Among 11 crystals that contain silicon, we look for a minimum direct gap of 4.070 eV, with a tolerance of 0.200 eV. The minimum direct gap is calculated with r2SCAN in VASP, one crystal after another.

Earlier calculations give the formation energy for every candidate, as listed here.

| candidate | structure | formation energy (eV/atom) |
|---|---|---|
| HfZn2SiO6 | P2_1/c | -2.61 |
| KGaSiO4 | P6_3 | -2.58 |
| LiSiBSe4 | I-4 | -0.60 |
| MgSiO3 | C2/c | -3.11 |
| Sr3SiO | Imma | -1.50 |
| Si3GeO8 | P312 | -2.71 |
| Si3GeO8 | P3m1 | -2.68 |
| Si3SnO8 | C2 | -2.64 |
| Si4SnC5 | Imm2 | -0.09 |
| MgSiO3 | P2_1/c | -3.11 |
| Mg4SiSnO8 | P3m1 | -2.68 |

Earlier results for crystals that contain silicon show that those with a higher formation energy mostly have a smaller minimum direct gap. This guides the choice of candidates.

We start with MgSiO3 (P2_1/c), which gives 5.626 eV. Too high, so we pick a higher formation energy. For HfZn2SiO6, with -2.61 eV/atom, we get 4.085 eV. This crystal meets the target of 4.070 eV, so the search stops after two runs.